Among 10 crystals of three elements, one with a formation energy of −0.5193 eV/atom to within 0.0400 eV/atom is sought. Each candidate in turn is calculated with r2SCAN in the unnamed code. For each candidate the mean nearest-neighbour distance is already known from earlier work of this kind and appears in the table that follows.

| candidate | mean nearest-neighbour distance (Å) |
|---|---|
| HfGeSe4 (I4_1/a) | 2.479 |
| MgHg4S5 (I-4m2) | 2.532 |
| ZrNbMo2 (Heusler) | 2.833 |
| In2CdAg5 (I4/mmm) | 2.958 |
| Ti2TaGe6 (C222) | 2.658 |
| GaAlN2 (Pmn2_1) | 1.899 |
| Zn2SeS (I-42d) | 2.368 |
| TiNbSi4 (F222) | 2.537 |
| CoNiS2 (R-3m) | 2.150 |
| GaNi4Ge3 (Im-3m) | 2.526 |

For crystals of three elements, previous results indicate that the formation energy is mostly higher where the mean nearest-neighbour distance is larger. The search uses this to select candidates.

1. Zn2SeS is taken first, with a result of −0.9170 eV/atom.
2. To raise the value, a crystal with a larger mean nearest-neighbour distance is needed. Ti2TaGe6, with 2.658 Å, gives −0.3384 eV/atom.
3. A straight line through the last two results suggests a mean nearest-neighbour distance near 2.567 Å. TiNbSi4, at 2.537 Å, is the nearest remaining candidate and yields −0.5359 eV/atom.

The result agrees with −0.5193 eV/atom within the tolerance, which identifies this crystal as the one sought.